Among 13 crystals that contain tantalum, one with a formation energy of −2.94 eV/atom to within 0.10 eV/atom is sought. Each candidate in turn is calculated with PBEsol in GPAW.

The table below lists the volume per atom of each candidate, taken from calculations made earlier.

| candidate | volume per atom (Å³) |
|---|---|
| TaNbV2Si4 (Pmmm) | 14.14 |
| TaNbO5 (I4mm) | 18.74 |
| LaTaGe2O6 (P4/mmm) | 15.31 |
| Ta3Sb (Pm-3n) | 17.99 |
| Ta2NbC3 (Immm) | 10.97 |
| TaC (P6_3mc) | 13.75 |
| Ti3TaAl6Ni2 (P2/m) | 14.61 |
| CsNaTa2O6 (P4/mmm) | 13.02 |
| TaO2 (I4_1/amd) | 11.67 |
| Mg4Ta2O9 (P-3c1) | 10.81 |
| Ta3Si5 (P4/mmm) | 14.89 |
| TaSiGe2 (P3m1) | 22.43 |
| TaAlO4 (Cmmm) | 10.41 |

Since earlier results for crystals that contain tantalum mostly pair a larger volume per atom with a higher formation energy, the candidates are chosen accordingly.

1. The first candidate is TaNbO5, whose formation energy comes out as −2.64 eV/atom.
2. This is too high, so a crystal with a smaller volume per atom comes next: Ta3Sb, with a volume per atom of 17.99 Å³. It gives −0.15 eV/atom.
3. Against the rule of thumb, Ta3Sb moved the value away from the target. The volume per atom alone does not decide the result, and the search continues. Since the value is too high, Mg4Ta2O9 is chosen next for its smaller volume per atom of 10.81 Å³. It yields −2.87 eV/atom.

The result agrees with −2.94 eV/atom within the tolerance, which identifies this crystal as the one sought.